We want to find the biaxial strain in the (001) plane at which MnFeNi3Pt3 (P-4m2) has a strain normal to the plane of -1.57 %, give or take 0.30 %. To find it, we run r2SCAN in VASP 6.6.1. The set of possible runs is limited to -3, -1.5, +1.5 and +3 %.

At +3 %, the first calculation comes out at -3.43 %. The current value is too low. It is known that a crystal that is stretched in a plane usually gets thinner across it. Following that, the next setting is -1.5 %, with a result of 1.66 %.

A linear estimate from the last two points puts the target near +1.4 %. So we go to +1.5 %, the closest available setting, and get -1.70 %. So the result falls within the tolerance, and the search is finished after three runs.